Which of 10 crystals of space group R3 has a minimum direct gap of 2.063 eV, within 0.100 eV? The minimum direct gap is calculated for one candidate at a time, with LDA (VWN) in FLEUR. All structures come from an earlier relaxation with PBE. The mean atomic mass of each candidate is already known:

| candidate | mean atomic mass (u) |
|---|---|
| Li2HfMoO6 | 38 |
| Si5GeSnC5 | 33 |
| Mg2SiSnO6 | 29 |
| LaScAlBiO6 | 52 |
| Cd2GeSnO6 | 51 |
| Zn2GeSnO6 | 42 |
| Li2TaNbO6 | 38 |
| Al3GaS6 | 34 |
| Cu6Hg3As4S12 | 67 |
| Mg2TiSiO6 | 22 |

We can use a trend here. Earlier results for crystals of space group R3 show that the minimum direct gap is mostly smaller where the mean atomic mass is higher. This points to the next candidate.

Candidate one is Cu6Hg3As4S12. Its calculated minimum direct gap is 0.151 eV. Below target, so the search turns to a lower mean atomic mass. Zn2GeSnO6 has 42 u and gives 1.156 eV. This falls short. A lower mean atomic mass should help, so Si5GeSnC5 is tried. Its mean atomic mass is 33 u, its result 2.106 eV. The result matches 2.063 eV within the tolerance. The search among the crystals stops here.